Which of 8 crystals of space group Cmc2_1 has a band gap of 1.606 eV, within 0.070 eV? The band gap is calculated for one candidate at a time, with PBEsol in the unnamed plane-wave code.

We start from known values of the formation energy. Earlier calculations give them for all candidates, as listed below.

| candidate | formation energy (eV/atom) |
|---|---|
| In3As2P | −0.1894 |
| LaTaO4 | −3.2927 |
| Si3SnC2 | 0.2974 |
| MoP2 | −0.6369 |
| Ga3P2N | −0.3770 |
| In3P2N | −0.0900 |
| Al3P2N | −0.7802 |
| B3P2N | −0.4644 |

Earlier results for crystals of space group Cmc2_1 show a trend. Those with a higher formation energy mostly have a smaller band gap. We use this to guide the choice.

Ga3P2N is the first candidate. It gives 1.518 eV. This is too low, so the next candidate has a lower formation energy: B3P2N, with −0.4644 eV/atom. It gives 1.601 eV. This crystal is the one we looked for. The search ends here.